Goal: find the thickness of a film with (110) faces that gives ZrOs (CsCl type) a density of states near the Fermi level of 0.62 states/eV per atom, to within 0.02 states/eV per atom. Method: PBE in the unnamed code. The available settings are 7, 9.3, 11.6 and 13.9 Å. No other values can be run.

At 7 Å, the first run gives 0.95 states/eV per atom. The first run used the setting at one end of the range, and its value came out too high. Only settings on one side remain, so 11.6 Å is next. It gives 0.69 states/eV per atom. The value moved the right way. It is still short of the target. At 13.9 Å, further on, it is 0.61 states/eV per atom. Close enough. The search stops after three runs.